The task was to find the biaxial strain in the (001) plane that brought the minimum direct gap of Li2TiSiO5 (P4/nmm) to 5.47 eV, within 0.01 eV. Calculations were done with HSEsol in VASP. Before these calculations, the crystal structures were relaxed with PBEsol. The search was limited to the settings for which runs were possible, namely -0.75, 0, +0.75 and +1.5 %.

We started at +1.5 %, which gave 5.42 eV. Because the first run, at an extreme setting, already gave a value that was too low, the search could only move in one direction. +0.75 % came next and gave 5.47 eV. That result lay close enough to the target of 5.47 eV, so no further runs were made.